Finding the pressure that gives TaO2F (P4_2/mmc) a target lattice parameter c

At which pressure does the lattice parameter c of TaO2F (P4_2/mmc) come to 7.7549 Å, within 0.0030 Å? To answer this, PBE calculations are run in SIESTA at several settings. Only the settings 0, 1.5, 3, 4.5 and 6 GPa can be computed.

Starting at 3 GPa, the calculation returns 7.7223 Å. So far the value is too low. It is known that pressure usually shortens the lattice parameters, and this points to 0 GPa as the next setting. The run there returns 7.7555 Å.

This value matches 7.7549 Å within the tolerance, which ends the search. If the results are interpolated, the setting for exactly 7.7549 Å comes out at about 0.05 GPa.